## Searching among films with (11-20) faces for a given electron affinity

Here the search runs over 14 films with (11-20) faces. The aim is an electron affinity of 3.692 eV, within 0.100 eV, and each candidate is calculated separately with optB86b-vdW in VASP 6.6.1. The crystal structures had been relaxed beforehand with another method, r2SCAN. Previous calculations provide the band gap for all candidates. They are shown in the table that follows.

```json
[
  {"candidate": "Pb3Se2S(11-20)", "crystal structure": "P-3m1", "film": "4.3 Å", "band gap (eV)": 1.51},
  {"candidate": "ZnHgS2(11-20)", "crystal structure": "R3m", "film": "7.9 Å", "band gap (eV)": 1.36},
  {"candidate": "InBP2(11-20)", "crystal structure": "R3m", "film": "3.6 Å", "band gap (eV)": 1.19},
  {"candidate": "AlGaPN(11-20)", "crystal structure": "P3m1", "film": "3.5 Å", "band gap (eV)": 2.46},
  {"candidate": "Ge3Sn(11-20)", "crystal structure": "R3m", "film": "8.3 Å, H-capped", "band gap (eV)": 0.71},
  {"candidate": "Sn3TeSeS(11-20)", "crystal structure": "P3m1", "film": "8.5 Å", "band gap (eV)": 0.82},
  {"candidate": "CsLuS2(11-20)", "crystal structure": "R-3m", "film": "7.9 Å", "band gap (eV)": 2.28},
  {"candidate": "CaGaGeH(11-20)", "crystal structure": "P3m1", "film": "10.4 Å", "band gap (eV)": 0.51},
  {"candidate": "InB3Sb2P2(11-20)", "crystal structure": "R3m", "film": "9.3 Å", "band gap (eV)": 0.38},
  {"candidate": "KClO3(11-20)", "crystal structure": "R3m", "film": "17.1 Å", "band gap (eV)": 5.02},
  {"candidate": "ScGaN2(11-20)", "crystal structure": "P3m1", "film": "10.1 Å", "band gap (eV)": 1.81},
  {"candidate": "GeSn2Te2Se(11-20)", "crystal structure": "P3m1", "film": "4.3 Å", "band gap (eV)": 0.88},
  {"candidate": "SiGeSn(11-20)", "crystal structure": "P3m1", "film": "8.3 Å, H-capped", "band gap (eV)": 1.00},
  {"candidate": "Cd2SeS(11-20)", "crystal structure": "P3m1", "film": "8.4 Å", "band gap (eV)": 1.64}
]
```

Earlier results for films with (11-20) faces show that those with a larger band gap mostly have a smaller electron affinity. This guides the choice of the next candidate. For KClO3(11-20), the first candidate, the calculation gives an electron affinity of 1.542 eV. Since the value is too low, the next candidate is CsLuS2(11-20), with a smaller band gap of 2.28 eV. Its result is 2.065 eV. To bring the value up, we move to a smaller band gap and take InB3Sb2P2(11-20), at 0.38 eV. The calculation gives 4.514 eV. The two latest results, taken on a straight line, point to a band gap of roughly 1.02 eV. We choose SiGeSn(11-20), whose band gap of 1.00 eV is the nearest remaining, and obtain 3.622 eV. The result meets the target of 3.692 eV within the tolerance, and this crystal is the one sought.